**Among crystals of space group Fm-3m that contain bismuth: a crystal with a specified density**

The aim is to find, among 12 crystals of space group Fm-3m that contain bismuth, one with a density of 11.7 g/cm³, to within 0.3 g/cm³. The density is calculated with PBE in VASP, one candidate at a time. The table gives the known mean atomic mass for every candidate.

```
candidate   mean atomic mass (u)
Lu3Bi                     183.47
BiP6                       56.40
Bi3O                      160.73
Cs2AgBiBr6                106.21
Sc3GeBi6                  146.14
HfBi2I6                   150.87
MoBi3                     180.72
Co3Bi                      96.44
Bi6Te                     197.35
Na7Bi                      46.24
BiSe3                     111.47
Sr3Bi                     117.96
```

In crystals of space group Fm-3m that contain bismuth, as earlier results show, a higher density mostly accompanies a higher mean atomic mass. The search uses this as a guide. First comes Co3Bi. Its density is 11.2 g/cm³. As the value is below the target, BiSe3 is chosen next for its higher mean atomic mass of 111.47 u. It yields 7.9 g/cm³. The result for BiSe3 moved away from the target, against the rule of thumb, so the mean atomic mass is not all that counts. The search continues. As the value is below the target, MoBi3 is chosen next for its higher mean atomic mass of 180.72 u. It yields 11.7 g/cm³. The search ends with this crystal, which meets the target after three runs.